## The share of Ge replaced by Pb that brings GeO2 (rutile) to the wanted lattice parameter c

The task is to find the share of Ge replaced by Pb at which GeO2 (rutile) has a lattice parameter c of 2.99 Å, within 0.02 Å. I use PBEsol calculations in the unnamed code for it. Keep in mind that the setup allows 0, 6.25, 12.5 and 25 % and nothing else.

At 12.5 %, the first run comes out at 2.94 Å. That is too low, and one run does not tell me which way to go, so I make a second run at 6.25 %. It gives 2.92 Å. A straight line through the last two results points to about 28.1 %. I run 25 %, the closest setting available, and it gives 3.02 Å. Although 2.99 Å falls between the results for the neighbouring settings 12.5 % and 25 %, neither of them comes within the tolerance, so the search ends without a match. Of the two, 25 % comes closest with 3.02 Å, and interpolating linearly between them puts the target near 20.3 %.